The aim is to determine the share of In replaced by Al for which GaIn3As3P (Pm) attains a formation energy of -0.31 eV/atom, within a tolerance of 0.01 eV/atom. The calculations are carried out in UPET 0.3.1 with PET-OMat-S. Calculations are available only at the following settings: 0, 33.3, 50, 83.3 and 100 %.

The first run, at 83.3 %, gives -0.43 eV/atom.

Being too low, this value calls for a second run, since the direction cannot be inferred from one point. At 50 % the result is -0.35 eV/atom.

Linear estimation from the two latest results suggests a setting of about 33 %. The nearest one available, 33.3 %, returns -0.32 eV/atom.

This is close enough to the target of -0.31 eV/atom to satisfy the tolerance. The search therefore ends, having required three runs.